At which pressure does the volume per atom of Na2O (antifluorite) reach 14.12 Å³, within 0.10 Å³? We answer this with calculations using PBEsol in VASP 6.6.1. For this question, the set of allowed settings is fixed: 0, 5, 10 and 15 GPa.

The first run, at 10 GPa, gives 12.15 Å³.

The next run uses 0 GPa and gives 14.09 Å³. This choice follows from two facts: the value so far is too low, and pressure lowers the volume per atom.

This result is within the tolerance, and the search ends after two runs.